**Screening crystals that contain fluorine for a target band gap**

The task is to find, among 9 crystals that contain fluorine, a crystal whose band gap is 4.604 eV within 0.200 eV. We use HSE06@PBE in GPAW 26.7.0 and calculate one candidate after the other. All calculations start from structures relaxed beforehand with r2SCAN.

Each candidate comes with a known mean atomic mass, shown in this table.

| candidate | structure | mean atomic mass (u) |
|---|---|---|
| BaSrCl2F2 | Imma | 55.6 |
| KCaF3 | cubic perovskite | 27.2 |
| SnPbBr2F2 | P4mm | 87.3 |
| Hg2IF | I4mm | 136.8 |
| NaPF4 | R-3m | 21.7 |
| NaPF6 | Fm-3m | 21.0 |
| NaBiF6 | Fm-3m | 43.2 |
| Mg3CdF8 | P2/m | 28.1 |
| MgGa2N2F2 | F-43m | 32.8 |

We pick candidates with one trend in mind. In earlier results for crystals that contain fluorine, a higher mean atomic mass mostly came with a smaller band gap.

Starting with MgGa2N2F2, we get a band gap of 1.372 eV.

The result is below the target. We therefore pick a crystal with a lower mean atomic mass, NaPF4 (21.7 u), and get 4.589 eV.

That meets the target of 4.604 eV within the tolerance, so this is the crystal we wanted.